To find the biaxial strain in the (100) plane at which the density of Rb6Br5Cl (C2/m) is 3.79 g/cm³, within 0.01 g/cm³, I ran a series of calculations with r2SCAN in VASP. The settings open to us are -1, -0.5, 0, +0.5 and +1 %, and no other values can be run.

At 0 %, the first calculation came out at 3.81 g/cm³. The value so far was too high, and since stretching a crystal usually lowers its density, the next setting had to lie on the side that corrects this. I chose +1 %, which gave 3.76 g/cm³. Drawing a straight line through the last two results puts the target at roughly +0.40 %. The closest setting I could use was +0.5 %, and there the result was 3.78 g/cm³. Since this lies within the tolerance, the search was complete after three runs.